### Finding the thickness of a film with (110) faces that gives InN (zinc blende) a chosen band gap

In this part I wanted to find out at which thickness of a film with (110) faces the band gap of InN (zinc blende) reaches 1.33 eV, within 0.05 eV. To answer this I ran calculations with PBE in SIESTA. Runs were possible only at 3.5, 7.1, 10.6 and 14.1 Å, so I had to choose from these values.

My first run, at 7.1 Å, gave 0.70 eV. The first result was too low. To see which direction would bring it up, I also calculated at 14.1 Å and got 0.35 eV.

To correct the wrong direction of the last step, I ran 3.5 Å next and obtained 1.30 eV. Because this result is within the tolerance of the target, I did not need any further runs.

For reference, the table gives each of these runs in the sequence I ran them.

```
thickness (Å),band gap (eV)
7.1,0.70
14.1,0.35
3.5,1.30
```